On the thickness of a film with (0001) faces needed for a given mean nearest-neighbour distance in Ga2O3 (R-3c)

The question here is the thickness of a film with (0001) faces at which Ga2O3 (R-3c) attains a mean nearest-neighbour distance of 1.886 Å, within 0.003 Å, and it is answered by calculations with r2SCAN in VASP. Runs could be performed at 4.5, 6.7, 9 and 11.2 Å and at no other settings.

A first calculation at 4.5 Å gives 1.825 Å. With the first run placed at the extreme end of the range and its result too low, the search could only move in one direction. 6.7 Å was therefore tried next, giving 1.865 Å. The direction was right, the distance not. At 11.2 Å, further along, the value is 1.887 Å. This meets the target: at 11.2 Å the value is 1.887 Å, after three runs in all.